Among 15 crystals that contain antimony, I am looking for one with a Debye temperature of 274.8 K, within 5.0 K. I calculate the Debye temperature one candidate at a time with PET-OMat-S in UPET 0.3.1.

The following table lists the known mean atomic mass for each candidate.

<table>
<tr><th>candidate</th><th>mean atomic mass (u)</th></tr>
<tr><td>Al6Sb5P (Pmm2)</td><td>66.8</td></tr>
<tr><td>In3SbP2 (Pmm2)</td><td>88.0</td></tr>
<tr><td>ScGeSbS4 (Cmme)</td><td>52.5</td></tr>
<tr><td>In4SbAsP2 (Pm)</td><td>89.7</td></tr>
<tr><td>Al3Sb2As (Cc)</td><td>66.6</td></tr>
<tr><td>Ti3Nb3SnSb (R3)</td><td>82.8</td></tr>
<tr><td>GdYPt2Sb2 (R3m)</td><td>146.6</td></tr>
<tr><td>Mn2AlSb (P2_1)</td><td>64.7</td></tr>
<tr><td>Al2In2SbAs3 (Fmm2)</td><td>78.8</td></tr>
<tr><td>AlIn5Sb3As3 (P3m1)</td><td>99.3</td></tr>
<tr><td>Ga2BSb2As (Imm2)</td><td>78.1</td></tr>
<tr><td>AlGaInSb3 (Cc)</td><td>96.1</td></tr>
<tr><td>Al3InSbAsP2 (Pmm2)</td><td>56.8</td></tr>
<tr><td>Al4Sb3As (R3m)</td><td>68.5</td></tr>
<tr><td>Ga4InSb2As3 (Imm2)</td><td>86.2</td></tr>
</table>

Among crystals that contain antimony, earlier results show that a higher mean atomic mass mostly goes with a lower Debye temperature. I let this guide which candidate to try. The first candidate is In3SbP2, with a Debye temperature of 244.9 K. The value is below the target. I therefore chose Al4Sb3As, with its lower mean atomic mass of 68.5 u, and got 295.5 K. Drawing a straight line through the two latest results suggests a mean atomic mass of roughly 76.5 u. The closest remaining crystal is Ga2BSb2As, at 78.1 u, which yields 290.3 K. The value is above the target. I therefore chose Ga4InSb2As3, with its higher mean atomic mass of 86.2 u, and got 258.3 K. A straight line through the last two results puts the target at a mean atomic mass of about 82.0 u. Of the remaining candidates, Ti3Nb3SnSb comes nearest (82.8 u), and it gives 278.2 K. I therefore ended the search here, since this is the crystal I set out to find.